Reaching a set strain normal to the plane in SiGe (Cm) by changing the biaxial strain in the (001) plane

For SiGe (Cm), which biaxial strain in the (001) plane brings the strain normal to the plane to 0.61 %, within 0.08 %? We calculate it with Tersoff, using LAMMPS. Any run has to use one of -1.6, -0.8, +0.8 and +1.6 %. Settings in between are not available.

The first calculation is at -0.8 %, and it gives 0.37 %.
We are too low at the moment. We know that a crystal that is stretched in a plane usually gets thinner across it. That points to -1.6 %, which gives 0.77 %.
Between -1.6 % and -0.8 %, which are neighbours, the result passes through 0.61 %. Still, neither run is within the tolerance. We report -1.6 % as the closest, at 0.77 %. A straight line between the two points gives about -1.28 % for the target.